For ZnGaAsS (R3m), the biaxial strain in the (0001) plane is to be found at which the in-plane stress equals 2.3 GPa within 0.3 GPa. Runs are made with r2SCAN in the unnamed code. The available settings are restricted to -1.6, -0.8, +0.8 and +1.6 %.

Starting at -1.6 %, the calculation yields -2.8 GPa.

A value that is too low has been obtained up to this point. Given that more stretching needs more tensile stress, the next run is made at -0.8 %. The result is -1.4 GPa.

From a straight line through the two latest points, the target is expected at about +1.31 %. A run at +1.6 %, the nearest possible setting, gives 2.5 GPa.

Agreement with the target within the tolerance is reached, and the search is closed, three runs having been made.